## Finding the pressure that gives Si3N4 (I-43d) the minimum direct gap we want

Our goal here is a minimum direct gap of 6.52 eV for Si3N4 (I-43d), within 0.01 eV. We vary the pressure and calculate each setting with PBE0@PBE in GPAW 26.7.0. The geometry comes from another method: we relax each crystal structure with PBEsol before computing anything else. We can only run calculations at 0, 3, 6 and 12 GPa, so those are the settings we have to work with.

Running first at 0 GPa, we get 6.44 eV. Starting at an end of the range, we get a value that is too low. That leaves one direction to search in. 3 GPa comes next and gives 6.48 eV. If we draw a straight line through the last two points, it reaches the target near 6.0 GPa. We run the closest available setting, 6 GPa, and get 6.52 eV. The run at 6 GPa gives 6.52 eV, and that meets the target.